## Picking one of the crystals that contain mercury by its band gap

We look for a band gap of 1.67 eV, within 0.07 eV, among 9 crystals that contain mercury. The band gap is calculated with GLLB-SC in GPAW, one candidate at a time. Before these calculations, the structures had been relaxed with HSE06. Each candidate comes with a known mean atomic mass, listed here:

| candidate | mean atomic mass (u) |
|---|---|
| HgCN2 (R-3m) | 60.15 |
| Cd2HgC3N6 (C2/m) | 45.46 |
| HgTe (P3_221) | 164.09 |
| Mg3HgTe4 (P-43m) | 97.99 |
| ZnHgPbSe3 (P3m1) | 118.35 |
| HgPb2SeS2 (P-3m1) | 126.35 |
| MgCd2HgSe4 (I-42m) | 95.70 |
| HgSe (P3_221) | 139.78 |
| HgPbSe2 (P-4m2) | 141.43 |

Earlier results give us a rule of thumb for crystals that contain mercury. When the mean atomic mass is higher, the band gap is mostly smaller. This guides which candidate we try. First up is ZnHgPbSe3, with a band gap of 1.30 eV. That is too low. So next we pick a crystal with a lower mean atomic mass: MgCd2HgSe4, at 95.70 u. It gives 1.64 eV. MgCd2HgSe4 gives 1.64 eV. That meets the target of 1.67 eV. It took two runs.